For In2O3 (Ia-3), the strain along [001] under uniaxial stress is sought at which the density comes to 6.874 g/cm³, with a tolerance of 0.006 g/cm³. Each run is a PET-OMat-S+D3(BJ) calculation in UPET. Calculations are available only at 0, +1.5, +3 and +4.5 %.

Beginning at +3 %, the calculation returns 6.804 g/cm³.

It is known that stretching a crystal usually lowers its density. Given a result that is too low, the search continued with 0 %, which gave 6.877 g/cm³. This satisfies the tolerance around the target 6.874 g/cm³, and the search concludes after two runs.